Among 13 crystals that contain niobium, which one has a density of 5.8 g/cm³? The tolerance is 0.3 g/cm³. Candidates are calculated one after another with SCAN in VASP.

The known mean atomic mass of each candidate is given in the following table.

```
candidate  structure  mean atomic mass (u)
TiTaNbN3        P3m1                    61
NbSeF2        P4/mmm                    52
NaNbO3          P4mm                    33
TaNbN2          Pmm2                    75
NbSiC2          P3m1                    36
NbO2          rutile                    42
TiNbW2C4        Pmm2                    70
Nb3Al2Mo3        R32                    78
Ba2NbBiO6     P4/mmm                    67
KNbO3           Amm2                    36
Nb3WO8          Immm                    49
TiNbPb2O6     P4/mmm                    65
TiNbVN3         P3m1                    39
```

The choice of candidates follows a trend seen in earlier results for crystals that contain niobium. In these, a higher mean atomic mass usually comes with a higher density.

The search begins with TiTaNbN3, which gives a density of 9.7 g/cm³. The result exceeds the target. So we choose NbSiC2, whose mean atomic mass is lower at 36 u. Its result is 4.9 g/cm³. From a linear estimate through the last two points, the target lies at a mean atomic mass of about 41 u. NbO2, at 42 u, comes closest and returns 5.7 g/cm³. The tolerance is met by this crystal. The search took three runs in total.